Setting the pressure to obtain a target volume per atom for BaTiO3 (R3m)

The task is to find the pressure at which BaTiO3 (R3m) has a volume per atom of 12.510 Å³, to within 0.030 Å³, using calculations with PET-OMAD-S in UPET. Only 0, 2.5, 5 and 7.5 GPa are available as settings for the runs, and any answer must be chosen from among them.

As a starting point we take 0 GPa, and the result is 12.780 Å³. Our current result is too high, and we know that pressure lowers the volume per atom. This tells us which side of the range to search, and the next run, with 5 GPa, gives 12.291 Å³. The linear estimate based on the last two runs is about 2.8 GPa. Since 2.5 GPa is the nearest setting we have, we run there and find 12.520 Å³. The result is within the accepted tolerance, so we can stop.